Looking for a target band gap among crystals that contain magnesium

Which of these 15 crystals that contain magnesium reaches a band gap of 5.142 eV (within 0.200 eV)? We check one candidate after another with PBEsol+D3(BJ) calculations in SIESTA.

Here is the volume per atom of each candidate, taken from earlier calculations.

```json
[
  {"candidate": "MgCdSe2", "structure": "P-4m2", "volume per atom (Å³)": 26.91},
  {"candidate": "MgCO3", "structure": "R-3c", "volume per atom (Å³)": 9.19},
  {"candidate": "Na4Mg2SeS3", "structure": "Fmm2", "volume per atom (Å³)": 24.38},
  {"candidate": "MgO", "structure": "rock salt", "volume per atom (Å³)": 9.27},
  {"candidate": "MgSnO3", "structure": "R32", "volume per atom (Å³)": 11.38},
  {"candidate": "Mg2ZnCdO4", "structure": "P3m1", "volume per atom (Å³)": 12.76},
  {"candidate": "Mg2HgTe2Se", "structure": "I-4m2", "volume per atom (Å³)": 30.80},
  {"candidate": "Mg2ZnCdO4", "structure": "Cm", "volume per atom (Å³)": 12.67},
  {"candidate": "Mg2SiPbP4", "structure": "I-4", "volume per atom (Å³)": 23.09},
  {"candidate": "KMgP", "structure": "P4/nmm", "volume per atom (Å³)": 23.27},
  {"candidate": "MgCd2Te3", "structure": "Pm", "volume per atom (Å³)": 33.28},
  {"candidate": "Mg4ZnO5", "structure": "Immm", "volume per atom (Å³)": 9.31},
  {"candidate": "MgSiO3", "structure": "Cmcm", "volume per atom (Å³)": 8.07},
  {"candidate": "MgHgS2", "structure": "P-4m2", "volume per atom (Å³)": 23.69},
  {"candidate": "MgSe", "structure": "rock salt", "volume per atom (Å³)": 19.89}
]
```

Among crystals that contain magnesium, a larger volume per atom has mostly gone together with a smaller band gap in earlier results, which helps guide the choice here.

First up is Mg2SiPbP4, with a band gap of 0.828 eV. That is too low, so we pick a crystal with a smaller volume per atom next: MgSiO3, whose volume per atom is 8.07 Å³. It gives 5.053 eV. So this crystal matches within the tolerance, and the search stops here.